The target is a band gap of 2.23 eV for La2ScAl3O9 (Cmmm), with a tolerance of 0.01 eV. The pressure is varied, and each setting is calculated with PBE in GPAW. Only the values 0, 2, 4 and 8 GPa can be sampled in the calculations.

The starting point is 8 GPa. It gives 2.28 eV. Run one used the outermost setting, and the value came out too high. The remaining settings are all on one side. The search moved to 2 GPa. This run gave 2.21 eV. The last two runs, joined by a straight line, point to about 3.7 GPa. At 4 GPa, the nearest available setting, the result is 2.23 eV. This is within the tolerance of the target. The search ends here.